### Reaching a target density in HfTiFe2H2 (Amm2) by varying the biaxial strain in the (001) plane

This study searches for the biaxial strain in the (001) plane that brings the density of HfTiFe2H2 (Amm2) to 8.93 g/cm³, to within 0.01 g/cm³, using PBE calculations in the unnamed code. Runs can be performed at -1.6, -0.8, 0, +0.8 and +1.6 %, and at no settings in between.

The search begins at 0 %, with a result of 9.06 g/cm³. At this point the result is too high. It is known that stretching a crystal usually lowers its density. This points the search toward +0.8 %, where the value is 8.99 g/cm³. A linear estimate from the last two results places the target near +1.49 %, so the next run is at +1.6 %, the closest available setting. It yields 8.93 g/cm³. That value is close enough to the target of 8.93 g/cm³, and no further runs are needed.